### The minimum direct gap across crystals that contain antimony: looking for a given value

There are 10 crystals that contain antimony to choose from. The target is a minimum direct gap of 0.70 eV, with a tolerance of 0.09 eV. The candidates are calculated one after another with LDA in CP2K. These calculations start from structures that had already been relaxed with PBE.

The mean atomic mass does not need to be calculated. The table lists it for every candidate.

\begin{tabular}{lrr}
\hline
candidate & structure & mean atomic mass (u) \\
\hline
K3SbS4 & Cmc2\_1 & 45.9 \\
KSbO3 & R-3 & 41.8 \\
Mn2SbCl & P-6m2 & 66.8 \\
Al2SbP & R3m & 51.7 \\
AlNi2SbO6 & R3 & 36.2 \\
Zn4B3SbO10 & Cm & 32.0 \\
ScPb2SbO6 & Fm-3m & 67.7 \\
K2Pb2SbP & P3m1 & 107.6 \\
Al4GaSb2As3 & R3m & 64.6 \\
Al3SbAsP & P3m1 & 51.4 \\
\hline
\end{tabular}

We use a trend to guide the search. For crystals that contain antimony, earlier results link a higher mean atomic mass to a smaller minimum direct gap in most cases.

The first candidate is KSbO3. Its minimum direct gap comes out as 2.62 eV. The last result is above the target. So I looked for a higher mean atomic mass. ScPb2SbO6 has a mean atomic mass of 67.7 u and gives 2.40 eV. Since the value is too high, the search moves to a higher mean atomic mass. The next candidate is K2Pb2SbP, with 107.6 u. It gives 0.27 eV. After three runs, no matching crystal was found. The search rule and the earlier results set the expected mean atomic mass between 67.7 u and 107.6 u. However, no untried candidate has a mean atomic mass in this interval. The nearest result belongs to K2Pb2SbP, with a value of 0.27 eV.